The aim is to find the biaxial strain in the (0001) plane at which the in-plane stress of Si3SnO8 (P3) reaches -0.882 GPa, to within 0.200 GPa. This is determined from calculations with PET-OMAD-S in UPET 0.3.1. Runs can be carried out at -3, -1.5, +1.5 and +3 %, and nowhere in between.

The initial calculation, at +1.5 %, returns 0.641 GPa.

At this stage the result is too high. It is known that more stretching needs more tensile stress, so the search moved to -1.5 %, which gave -0.797 GPa.

As this is within the tolerance around the target, the search ends.